# Maximum zone-centre phonon frequency without LO shift of SiC (zinc blende) as a function of pressure

The aim is the pressure giving SiC (zinc blende) a maximum zone-centre phonon frequency without LO shift of 820.9 cm⁻¹, within 3.0 cm⁻¹, found by PBEsol calculations in ABINIT. The runs are restricted to 0, 5, 10 and 15 GPa.

The first run, at 0 GPa, gives 784.3 cm⁻¹. Since the result at the extreme setting was already too low, the search continues on the one remaining side with 5 GPa, which gives 803.5 cm⁻¹.

A straight line through the last two runs reaches the target at about 9.5 GPa, and the nearest available setting, 10 GPa, gives 821.8 cm⁻¹. The target of 820.9 cm⁻¹ is thus met within the tolerance.